## Adjusting the biaxial strain in the (0001) plane to set the minimum direct gap of LuYSe2F2 (R-3m)

For LuYSe2F2 (R-3m), we searched for the biaxial strain in the (0001) plane yielding a minimum direct gap of 3.734 eV within 0.020 eV, with each run calculated at the HSE06@PBE level in GPAW 26.7.0. The crystal structures used in these calculations had previously been relaxed at the PBE level. Runs can be carried out only at -1.6, -0.8, 0, +0.8 and +1.6 %, with no intermediate settings.

The search starts at +0.8 % with a result of 3.903 eV.

The result lies above the target. Because the direction of change is not yet known, a second run at +1.6 % was performed, which gives 3.989 eV.

From a straight line through the last two points, the target should lie at roughly -0.77 %. The run at -0.8 %, the nearest setting available, yields 3.721 eV.

This agrees with the target of 3.734 eV within the tolerance, and the search therefore ends here.